A crystal of specified density of states near the Fermi level from crystals of space group P4/mmm

Among 12 crystals of space group P4/mmm, one with a density of states near the Fermi level of 0.43 states/eV per atom, within 0.04 states/eV per atom, is sought. Candidates are calculated one at a time with RPBE in SIESTA. The candidates, with their known mean atomic mass:

```
candidate,mean atomic mass (u)
Ca2AlAuO4,46.0
NiPtRu2,114.0
GaInS2,62.2
Ca2InAuO4,57.0
WMo,139.9
Zr2CuPt,110.3
MnFePt6,160.2
Ca2GaAuO4,51.4
HfNbN2,74.9
HfTiCN,63.1
TaRhW2,162.9
Zr2NiPt,109.1
```

For crystals of space group P4/mmm, earlier results link a higher mean atomic mass mostly to a higher density of states near the Fermi level. The search uses this to choose candidates.

The search starts with HfTiCN, whose density of states near the Fermi level comes out as 0.32 states/eV per atom. The result is too low, so HfNbN2 follows, with a higher mean atomic mass of 74.9 u. It yields 0.45 states/eV per atom. The value falls inside the tolerance, so the search stops with this crystal.